AlInO3 (P6_3/mmc): matching a target band gap by adjusting the pressure

Using GPAW with HSE06@PBE, we search for the pressure at which AlInO3 (P6_3/mmc) has a band gap of 3.98 eV, to within 0.02 eV. All calculations start from structures relaxed earlier with PBE. Runs can be done at 0, 3, 6 and 9 GPa, but not at any setting in between or beyond.

The first run, at 0 GPa, gives 3.74 eV.

The first run used the setting at one end of the range, and its value came out too low. That leaves only settings on one side, so the next run uses 6 GPa. It gives 3.98 eV. This lies within the tolerance, and we stop here after two runs.